Which pressure gives Cu3Ag3Sn2 (R3m) a volume per atom of 16.76 Å³, within 0.05 Å³? Runs with PET-OMat-S in UPET settle it. Runs are possible only at the following settings: 0, 1.5, 3, 4.5 and 6 GPa.

The first run, at 0 GPa, gives 17.06 Å³. The value so far is too high. Since pressure lowers the volume per atom, the next setting is 3 GPa. It gives 16.54 Å³.

A linear estimate from the last two runs puts the target near 1.7 GPa. The closest setting, 1.5 GPa, gives 16.79 Å³. This is within the tolerance of the target, so the search ends.